Crystals of space group P2_1/c: identification of a crystal with a specified band gap

One candidate at a time, PBE calculations in GPAW 26.7.0 are used to find which of 8 crystals of space group P2_1/c reaches a band gap of 1.60 eV, to within 0.20 eV. Relaxation of the structures had been done with PBEsol in advance.

Known mean atomic masses of the candidates:

| candidate | mean atomic mass (u) |
|---|---|
| RbHSO4 | 26.1 |
| KHSO4 | 19.5 |
| TiSiO4 | 23.3 |
| SrSc2ZrO6 | 36.5 |
| Sc2ZrPbO6 | 48.4 |
| WMoO4 | 57.3 |
| CsHSO4 | 32.9 |
| RuOsP4 | 69.2 |

For crystals of space group P2_1/c, a higher mean atomic mass has mostly been found together with a smaller band gap in earlier results. The next candidate was selected on this basis.

The search begins with RbHSO4, which gives 5.75 eV.

The value exceeds the target. A higher mean atomic mass is chosen, that of Sc2ZrPbO6 (48.4 u), giving 1.51 eV.

With this result the search ends, since this crystal is the one being looked for.